Here the aim is to adjust the share of In replaced by Ga until the band gap of In4Te2SeS (Cm) comes within 0.010 eV of 0.321 eV. Each run is a calculation with LDA in GPAW. These calculations start from crystal structures that had been relaxed with r2SCAN+D3(BJ). It should be kept in mind that runs are possible at 25, 50, 75 and 100 % and at no other settings.

A first calculation is made at 50 %. The result is 0.273 eV.
The result falls short of the target. With only one point, the right direction is unknown, so a second calculation follows at 100 %. It gives 0.484 eV.
The target lies between the results at 50 % and 100 %, so we next try 75 %, which lies between them. It gives 0.324 eV.
The result meets the target of 0.321 eV within the tolerance, and no further runs are needed.
Interpolating between the calculated points, we expect exactly 0.321 eV at about 73.5 %.